## Finding the strain along [001] under uniaxial stress that gives NbO2 (C2/m) a chosen density

For NbO2 (C2/m), the density should reach 5.13 g/cm³, within 0.01 g/cm³. The strain along [001] under uniaxial stress needed is found with PBE in the unnamed plane-wave code. Calculations are available only at -4.5, -3, -1.5 and 0 %.

At −3 %, the first run gives 5.09 g/cm³.

The value so far is too low. Since stretching a crystal usually lowers its density, the next setting is −4.5 %, which gives 5.13 g/cm³. This meets the target of 5.13 g/cm³ within the tolerance after two runs.